**The strain normal to the plane of CdCu2SnTe4 (I-42m) as a function of biaxial strain in the (110) plane**

The aim is to find the biaxial strain in the (110) plane that brings the strain normal to the plane of CdCu2SnTe4 (I-42m) to 0.993 %, to within 0.200 %. Calculations use BEEF-vdW in VASP. The available settings are -2.4, -1.2, +1.2 and +2.4 %, and runs are limited to these.

The first run, at +2.4 %, gives −1.729 %. So far the result is too low. Given that a crystal that is stretched in a plane usually gets thinner across it, −1.2 % is the natural next step, and it gives 1.011 %. This lies within the tolerance of the target, so the search ends after two runs. Exactly 0.993 % should lie near −1.18 %, by interpolation between the runs.